The target is a lattice parameter c of 23.823 Å for W3MoS8 (P-6m2), within 0.060 Å. The corresponding pressure is located by a sequence of PBE+D3(BJ) calculations in GPAW. Calculations can be carried out only at 0, 1.5, 3 and 6 GPa.

A first calculation at 0 GPa gives 24.222 Å.

The current value is too high. It is known that pressure usually shortens the lattice parameters. The search therefore moves to 1.5 GPa, which yields 23.801 Å.

The result is within the tolerance, so the search is complete after two runs.

Interpolation between the runs places the setting for exactly 23.823 Å at about 1.42 GPa.